**The biaxial strain in the (0001) plane that gives TaSnSe4 (P-3m1) a chosen volume per atom**

For TaSnSe4 (P-3m1), the aim is to locate the biaxial strain in the (0001) plane at which the volume per atom equals 24.3 Å³ within 0.1 Å³. The runs below were done with PBE+D3(BJ) in VASP 6.6.1. Calculations for this entry are available only at -3, -1.5, 0, +1.5 and +3 %.

A first calculation at 0 % returns 23.3 Å³. The value so far is too low, and since stretching a crystal usually gives it more volume, the next setting to try is +1.5 %, which gives 23.8 Å³.

By a linear estimate from the last two runs, the target should lie near +3.0 %. Using the closest available setting, +3 %, gives 24.3 Å³. With this the result falls inside the tolerance, so no further runs are needed.